## A target lattice parameter a among crystals of space group Cmmm that contain oxygen

This section searches 12 crystals of space group Cmmm that contain oxygen for a lattice parameter a of 6.7587 Å within 0.0200 Å. Each candidate is calculated in turn with PBEsol+U in VASP. For all candidates, the mean atomic mass is known in advance, as the following table shows.

| candidate | mean atomic mass (u) |
|---|---|
| ScWO4 | 49 |
| GeSnO4 | 43 |
| HfTi3O8 | 38 |
| VRuO4 | 36 |
| Zr3HfO8 | 48 |
| HfSn3O8 | 55 |
| SiGeO4 | 27 |
| LaWO4 | 64 |
| TaNbO4 | 56 |
| LuWO4 | 70 |
| TiGeO4 | 31 |
| NbMoO4 | 42 |

For crystals of space group Cmmm that contain oxygen, earlier results link a higher mean atomic mass to a mostly larger lattice parameter a, and the search relies on this link. For the first candidate, GeSnO4, the calculation yields 6.4772 Å. The result is too low. A higher mean atomic mass points to TaNbO4, with 56 u, and the calculation gives 6.9768 Å. A linear estimate from the last two results places the target near a mean atomic mass of 50 u. The nearest remaining candidate is ScWO4 (49 u), which yields 6.6678 Å. This is too low, so we turn to a crystal with a higher mean atomic mass: HfSn3O8, with 55 u, which gives 6.7622 Å. This crystal is the one the search looks for, so it ends here.